**Finding the share of In replaced by Zn that gives MgIn (Amm2) a target lattice parameter c**

To find the share of In replaced by Zn at which MgIn (Amm2) has a lattice parameter c of 5.764 Å (within 0.020 Å), I ran a series of PET-MAD-S 1.6 calculations in UPET. It should be said that the calculations are restricted to 0, 33.3, 50, 83.3 and 100 %.

At 100 %, the calculation gives 5.287 Å. With the first run at the end of the available range giving a value that is too low, all remaining settings lie on one side of it. Of these, 83.3 % is tried next and gives 5.492 Å. Linearly, the target would be reached at about 61 %. The nearest setting available is 50 %, and it yields 5.519 Å. Still short of the target, though moving the right way. A run further along, at 33.3 %, gave 5.599 Å. Since the previous step helped but did not suffice, 0 % was tried next and gave 5.758 Å. This meets the target within the tolerance. The search is complete after five runs.